At which pressure does the density of GePbB2C (Ima2) reach 7.2 g/cm³, within 0.1 g/cm³? We answer this with PBEsol calculations in VASP. The setting can take the values 0, 3, 6, 9 and 12 GPa, and runs at intermediate settings are not possible.

The first run, at 0 GPa, gives 6.6 g/cm³.

Setting 3 GPa is tried next and gives 6.9 g/cm³. The choice follows from the last result being too low, since pressure raises the density.

The straight line through the last two results meets the target at roughly 6.0 GPa. Running at the nearest setting, 6 GPa, gives 7.2 g/cm³.

With this, the target is met and the search is complete.